Protocol: selecting one of the crystals that contain tin by its mean nearest-neighbour distance

Using the unnamed code with r2SCAN+SOC, I determine which of 11 crystals that contain tin has a mean nearest-neighbour distance of 2.613 Å, to within 0.030 Å, by calculating one candidate after another. For every candidate I already have the mean atomic mass:

```
candidate,mean atomic mass (u)
SnSe (rock salt),98.8
CaLiSn (P-6m2),55.2
MgAuSn (half-Heusler),113.3
Sr2ZrSnO6 (Fm-3m),48.1
Cu2ZnSnS4 (I-4),54.9
Cu2AgSn3 (R-3c),98.5
GaAuSnS4 (I-4),73.4
SiGe5Sn6 (Cm),92.0
CdCu2SnTe4 (Aem2),108.6
Ge3Sn2C (P3m1),77.9
AgPd2Sn (P4/mmm),109.9
```

Guide for the search: among crystals that contain tin, earlier results show that a higher mean atomic mass mostly comes with a larger mean nearest-neighbour distance. The first candidate is Sr2ZrSnO6, which gives 2.212 Å. The last value is too low. I continue with Ge3Sn2C, whose mean atomic mass of 77.9 u is higher, and get 2.296 Å. Since the result falls short of the target, I choose CdCu2SnTe4, with a higher mean atomic mass of 108.6 u. It yields 2.623 Å. This is the crystal sought. The search is complete.